We ask at which thickness of a film with (110) faces the surface energy of Hf2TiC3 (I4/mmm) reaches 1.75 J/m², within 0.01 J/m². We answer this with r2SCAN calculations in the unnamed code. Calculations are available only at 4.5, 6.8, 9 and 11.3 Å.

We begin with 4.5 Å, which gives 1.86 J/m². Starting from the end of the range gives a value that exceeds the target. All remaining settings lie on one side. The next choice is 6.8 Å, giving 1.79 J/m². The last step went the right way but not far enough. We continue to 9 Å. It gives 1.78 J/m². The previous step helped but did not reach the target. We extend to 11.3 Å, which gives 1.75 J/m². It matches 1.75 J/m² within the tolerance. The search ends after four runs.